Search among crystals of space group P4/nmm for a given density

Target: a density of 7.23 g/cm³ within 0.09 g/cm³. Candidates: 12 crystals of space group P4/nmm. Calculations: rVV10, VASP 6.6.1, one at a time. The table gives the known mean atomic mass of each candidate.

```
candidate  mean atomic mass (u)
GePbO2                       78
ZnSnO2                       54
Mn2Sb                        77
CuO                          40
CdSnO2                       66
FeTe                         92
Pb2SeS                      131
CuSnO2                       54
TiAg                         78
ZrIn                        103
PbO                         112
GeO                          44
```

Trend for crystals of space group P4/nmm from earlier results: higher mean atomic mass, mostly higher density. The candidates are chosen accordingly.

For CdSnO2, the first candidate, the density is 6.38 g/cm³. The result falls short of the target. Next: FeTe, whose mean atomic mass is higher (92 u). Result: 6.79 g/cm³. Estimate (straight line, last two results): mean atomic mass of 120 u. Remaining candidate closest to it: PbO, 112 u. Result: 8.89 g/cm³. A straight line through the last two results puts the target at a mean atomic mass of about 96 u. Nearest among those left: ZrIn (103 u), which gives 7.18 g/cm³. The target is 7.23 g/cm³, and this crystal meets it. Total: four runs.